PBEsol calculations in VASP, one candidate at a time, seek a maximum zone-centre phonon frequency without LO shift of 699.94 cm⁻¹ (within 20.00 cm⁻¹) among 11 crystals of space group P-43m.

Earlier calculations give the following values of mean nearest-neighbour distance for the candidates:

```
candidate    mean nearest-neighbour distance (Å)
Al4P3N                                      2.12
Zn4GeBr4                                    2.63
Mg4SnN4                                     2.09
Ga3SbN4                                     2.02
Zr4PdPt3Ge4                                 2.65
CdHg3Se4                                    2.65
Al4SbAs3                                    2.50
NbCu3O4                                     1.99
In4Sb3P                                     2.68
ZnCd3Se4                                    2.53
Tl4SnS4                                     2.75
```

For crystals of space group P-43m, earlier results link a larger mean nearest-neighbour distance mostly to a lower maximum zone-centre phonon frequency without LO shift. The search uses this to choose candidates.

Zn4GeBr4 comes first and gives 209.47 cm⁻¹.

To bring the value up, NbCu3O4 with a smaller mean nearest-neighbour distance (1.99 Å) is calculated next: 692.05 cm⁻¹.

The value falls inside the tolerance, so the search stops with this crystal.